# Tuning the in-plane stress of MgSiO3 (Pbcn) by biaxial strain in the (001) plane

Calculations with rigid-ion Morse, run in LAMMPS 22 Jul 2025, were set up to find the biaxial strain in the (001) plane at which the in-plane stress of MgSiO3 (Pbcn) reached 1.81 GPa, give or take 0.50 GPa. Only a fixed set of settings was available for the simulations: -2.4, -1.2, +1.2 and +2.4 %.

At −1.2 %, the starting point, the result was −2.54 GPa. With the current value too low, the search drew on a basic fact: more stretching needs more tensile stress. Following it, the next run was made at +2.4 % and gave 3.81 GPa.

A straight line through the last two runs reached the target at about +1.3 %. The nearest available setting was +1.2 %, which gave 2.10 GPa. That settled it. The result lay within the tolerance, and three runs had been enough.